## Search over share of Co replaced by Ru for a target mean nearest-neighbour distance of Co3Ni2Si10 (Immm)

A search was made for the share of Co replaced by Ru that brought the mean nearest-neighbour distance of Co3Ni2Si10 (Immm) to 2.3341 Å, within 0.0030 Å, using calculations with PBE in VASP. Only the settings 0, 33.3, 66.7 and 100 % were accessible to the calculations.

The search began at 0 %, where the result was 2.3149 Å. Because the opening run sat at an extreme of the range and its result fell short of the target, the search continued from the one side left open. Setting 66.7 % was tried next and yielded 2.3521 Å. Drawing a straight line through the two most recent results gave an estimate of about 34 %. At 33.3 %, the nearest setting available, the value was 2.3321 Å. This met the target of 2.3341 Å within the tolerance, and no further runs were made.